### Locating a crystal with a given bulk modulus among crystals that contain barium

Among 9 crystals that contain barium, the one with a bulk modulus of 77 GPa, within 4 GPa, is sought. The bulk modulus is calculated for one candidate at a time, with MACE-MPA-0 in MACE.

Earlier work provides mean nearest-neighbour distance for each candidate, as listed in the following table.

```
candidate               mean nearest-neighbour distance (Å)
BaBe2P2 (I4/mmm)                                       2.48
Ba2ZrNbO6 (Fm-3m)                                      2.25
Ba4ZrHf2TiO12 (I4/mmm)                                 2.24
BaFe2SbP (I4mm)                                        2.49
BaSrBi5Sb (P4/mmm)                                     3.57
BaGeSO2 (P4/mmm)                                       2.33
CsBaBr3 (Pnma)                                         3.34
BaO (rock salt)                                        2.80
Ba2RuSnO6 (C2/m)                                       2.21
```

Earlier results are available for crystals that contain barium. They show that those with a larger mean nearest-neighbour distance mostly have a lower bulk modulus, and the candidates are chosen accordingly.

The first choice is CsBaBr3, with a result of 12 GPa.

The value is too low. The next candidate, BaFe2SbP, has a smaller mean nearest-neighbour distance (2.49 Å). For it, 95 GPa is obtained.

From a straight line through the last two results, about 2.67 Å is expected for the mean nearest-neighbour distance. BaO is nearest among those left, with 2.80 Å. It gives 64 GPa.

Among the untried candidates, none has a mean nearest-neighbour distance between 2.49 Å and 2.80 Å. This interval is where the wanted crystal is expected, given the results so far and the search rule. The search is therefore ended without a hit. The closest value was 64 GPa, for BaO.